Among 11 crystals with the rock-salt structure, one with a band gap of 2.38 eV is wanted. Results within 0.20 eV count as a match. The band gap comes from r2SCANh calculations in VASP, done for one candidate after another. The crystal structures had been relaxed with PBEsol before these calculations.

The mean atomic mass does not need to be calculated. The table lists it for every candidate.

```
candidate,mean atomic mass (u)
KCl,37
BaTe,132
SrSe,83
NaBr,51
BaS,85
LiBr,43
MgO,20
BaSe,108
CdS,72
CdO,64
KH,20
```

Among crystals with the rock-salt structure, a higher mean atomic mass mostly goes with a smaller band gap. This is known from earlier results. It helps us choose the next candidate.

1. The first crystal to be calculated is BaS. It gives 3.12 eV.
2. This is too high. The next choice is BaSe, which has a higher mean atomic mass of 108 u. Its result is 2.80 eV.
3. The value lies above the target. A crystal with a higher mean atomic mass is therefore next. This is BaTe, at 132 u. The result is 2.34 eV.

The result lies within the tolerance. This crystal is the answer, found after three runs.